# The share of Ga replaced by In at which AlGa5Se6 (single layer) attains a prescribed film height

The target is a film height of 4.84 Å for AlGa5Se6 (single layer), with a tolerance of 0.02 Å. The share of Ga replaced by In is varied between runs, each calculated with PBE in VASP. At settings other than 0, 20, 60, 80 and 100 %, no runs could be done.

At 60 %, the first calculation yields 5.13 Å. The result exceeds the target, and one run alone does not show which way the setting should change. A second run at 20 % gives 4.93 Å.

A straight line fitted through the two latest points meets the target near 2 %. The closest setting available, 0 %, yields 4.83 Å. With this value the tolerance is met, and the search is complete.